Calculations with r2SCAN in VASP are used to find, among 9 films that contain sodium, a crystal whose work function equals 4.323 eV to within 0.050 eV. Only one candidate is calculated at a time. The mean nearest-neighbour distance of each candidate, known from earlier calculations, is listed in the following table.

```
candidate       crystal structure                     film  mean nearest-neighbour distance (Å)
NaBi(110)                  P4/mmm                   19.2 Å                                3.284
NaCu4S4(11-20)              P-3m1                    3.8 Å                                2.194
NaCrSe2(11-20)               R-3m                    3.7 Å                                2.539
NaLi(110)                       –  10 Å, Na at the surface                                2.965
NaAlSi(100)                P4/nmm                    6.2 Å                                2.701
NaGa4(100)                 I4/mmm                    8.4 Å                                2.675
Th3Na(111)             Cu3Au type                   11.4 Å                                3.416
NaAlGe(100)                P4/nmm                    6.2 Å                                2.728
Na6ZnGe2(010)                C2/m                    5.2 Å                                2.689
```

For films that contain sodium, a larger mean nearest-neighbour distance has been found in earlier results to go mostly with a smaller work function, and the selection was guided accordingly. The calculation for NaAlGe(100), chosen as the first candidate, gives 3.743 eV. A crystal with a smaller mean nearest-neighbour distance is required because the result lies below the target. NaCrSe2(11-20), with a mean nearest-neighbour distance of 2.539 Å, is calculated next and gives 4.274 eV. This crystal is thus the one sought, and no further candidates were calculated. In total, two runs were made.